At which biaxial strain in the (001) plane does the volume per atom of Ga3InSb2As2 (Cmm2) reach 28.777 Å³, within 0.040 Å³? This is answered with SevenNet-0 calculations in SevenNet. Possible runs are restricted to the settings -1, 0, +1 and +2 %.

We start at 0 % and obtain 28.291 Å³.

So far the result is too low. From physics we know that stretching a crystal usually gives it more volume. Following that, the next run is at +1 %, which gives 28.554 Å³.

The linear estimate from the last two runs is about +1.8 %. The nearest setting that can be used is +2 %. It gives 28.805 Å³.

This is within the tolerance, so the search stops here.